Among 16 crystals of space group C2/m, a crystal with a Young's modulus of 373.2 GPa (tolerance 10.0 GPa) was sought. Each candidate was calculated in turn with PET-OMAD-S in UPET. From earlier calculations, the formation energy was available for every candidate:

```
candidate,formation energy (eV/atom)
SrCaCd4As4,-0.607
Nb3Al8,-0.364
Y9ScIn2N12,-1.549
Mg2Al5,0.031
HfTi2MoC4,-0.737
Na3Sc2InS6,-1.484
Ca6MgAu,-0.158
Hf3TiNb2N6,-1.693
YSc2AlN4,-1.705
Mg3ZnW4N8,-0.926
YInN2,-0.847
Zr6CN5,-1.829
Zr2Hf3N5,-1.962
Hf6CN5,-1.821
BaSrAl8,-0.215
Ti6CN5,-1.822
```

Previous results for crystals of space group C2/m had shown that a higher formation energy was mostly accompanied by a lower Young's modulus, and the next pick was based on this. The search started with BaSrAl8, which gave 54.6 GPa. Too low. The next candidate, YSc2AlN4, had a lower formation energy (-1.705 eV/atom) and gave 312.9 GPa. The value was below the target. Zr6CN5 followed, with a lower formation energy of -1.829 eV/atom, and yielded 346.8 GPa. A straight-line estimate through the two latest results pointed to a formation energy near -1.926 eV/atom. Among the candidates left, Zr2Hf3N5 (-1.962 eV/atom) was closest. Its result was 367.3 GPa. The requirement was met, and no further crystals were examined.